### Finding the pressure that gives W3MoS8 (Imm2) the volume per atom we want

So, for W3MoS8 (Imm2): which pressure brings its volume per atom to 16.85 Å³, to within 0.09 Å³? We'll work it out with rev-vdW-DF2, using Quantum ESPRESSO 7.5. Keep in mind that the choices are 0, 2, 4 and 8 GPa. We can't do a run at any other setting.

The first run, at 2 GPa, gives 17.35 Å³. So far the result is too high. The physics helps here: pressure lowers the volume per atom. Following that, we pick 8 GPa, which comes out at 16.18 Å³.

A straight line through the last two runs hits the target at about 4.6 GPa. The nearest setting we can use is 4 GPa, which gives 16.87 Å³. That's within the tolerance of the target, so we can stop here.